Calculations with LDA in VASP were used to find the pressure that brings the minimum direct gap of Zr2HfO6 (Immm) to 3.678 eV within 0.004 eV. Within this data set, the setting takes the values 0, 2.5, 5 and 7.5 GPa only.

The first run, at 0 GPa, gives 3.593 eV.

An end setting was used first and its value is too low. Only one side is left to search, and 2.5 GPa comes next, with 3.622 eV.

A straight line through the last two runs reaches the target at about 7.3 GPa. The nearest available setting is 7.5 GPa, which gives 3.677 eV.

This is within the tolerance, and the search ends after three runs.